The aim is to find, among 14 cadmium vacancies in crystals that contain selenium, one with a defect formation energy of 2.17 eV (tolerance 0.08 eV). Candidates are calculated one by one using PBE in VASP.

Previous calculations supply the maximum shift of a host atom of each candidate, shown in the table that follows.

| candidate | crystal structure | defect | max. shift of a host atom (Å) |
|---|---|---|---|
| Cd3Te2Se | P3m1 | Cd vacancy (next to 4 Te), cell of 23 atoms | 0.3 |
| Cd6Se5S | P3m1 | Cd vacancy (site 5 of 6), cell of 35 atoms | 0.2 |
| Cd7Se2S5 | R3m | Cd vacancy (site 4 of 7), cell of 41 atoms | 0.1 |
| Cd4Se3S | P-43m | Cd vacancy, cell of 31 atoms | 0.2 |
| Cd3SeS2 | P3m1 | Cd vacancy (next to 1 S and 3 Se), cell of 23 atoms | 0.2 |
| CdSe | zinc blende | Cd vacancy, cell of 31 atoms | 0.2 |
| ZnCdSeS | P3m1 | Cd vacancy (site 1 of 3), cell of 35 atoms | 0.3 |
| Zn2Cd4Se3S3 | P3m1 | Cd vacancy (site 4 of 4), cell of 35 atoms | 0.1 |
| Cd2SeSO8 | Pm | Cd vacancy (site 2 of 2), cell of 23 atoms | 0.2 |
| ZnCd4TeSe4 | R3m | Cd vacancy (site 1 of 4), cell of 29 atoms | 0.4 |
| Cd6TeSe2S3 | P3m1 | Cd vacancy (site 1 of 6), cell of 35 atoms | 0.3 |
| ZnCd5Se5S | P3m1 | Cd vacancy (site 3 of 5), cell of 35 atoms | 0.2 |
| Cd8TeSe7 | Cm | Cd vacancy (site 7 of 8), cell of 31 atoms | 0.2 |
| BaCd2SeC | P3m1 | Cd vacancy (3-fold site), −1% biaxial strain in the (0001) plane, cell of 29 atoms | 0.3 |

The choice was guided by earlier results for cadmium vacancies in crystals that contain selenium: where the maximum shift of a host atom is larger, the defect formation energy is mostly lower.

Starting with the Cd vacancy in Cd3SeS2, the calculated defect formation energy is 3.38 eV. With the result too high, the next choice is the Cd vacancy in Cd3Te2Se, which has a larger maximum shift of a host atom (0.3 Å). The calculation gives 2.47 eV. The value is above the target, so the Cd vacancy in ZnCd4TeSe4 is chosen for its larger maximum shift of a host atom of 0.4 Å. Its result is 2.13 eV. This crystal meets the target within the tolerance, and the search finished after three runs.